## Setting the band gap of SrZrO3 (P4mm) by adjusting the pressure

We look for the pressure that brings the band gap of SrZrO3 (P4mm) to 3.476 eV, allowing a deviation of 0.005 eV. Each run uses PBE in GPAW 26.7.0. Runs are possible at 0, 3, 6 and 9 GPa and at no other setting.

The search begins with a run at 0 GPa, which gives 3.377 eV. Next comes 6 GPa, which gives 3.441 eV. It is chosen because the first run, made at the extreme setting, gave a value that was too low, so only settings on the opposite side are left to try. A straight line through the last two runs reaches the target at about 9.3 GPa. The nearest available setting is 9 GPa, which gives 3.473 eV. That result is close enough to 3.476 eV, and the search stops after three runs.

Here are all the runs in the sequence in which they were done.

```
pressure (GPa)  band gap (eV)
0                       3.377
6                       3.441
9                       3.473
```